Runs with LDA in VASP determine at which share of O replaced by N the lattice parameter b of Mg4CdCuO6 (P2/m) comes to 3.0119 Å, within 0.0020 Å. Runs can be made at 0, 4.17, 8.33 and 16.67 % and at no other settings.

A first run at 0 % gives 2.9615 Å.

With the value of the first run too low at the extreme setting, the search can proceed in one direction only. It continues with 4.17 %, giving 2.9776 Å.

By linear estimate from the last two runs, the target lies at about 13.1 %. The run at 16.67 %, the nearest setting available, gives 3.0114 Å.

This is within tolerance of the target, 3.0119 Å, and the search ends after three runs.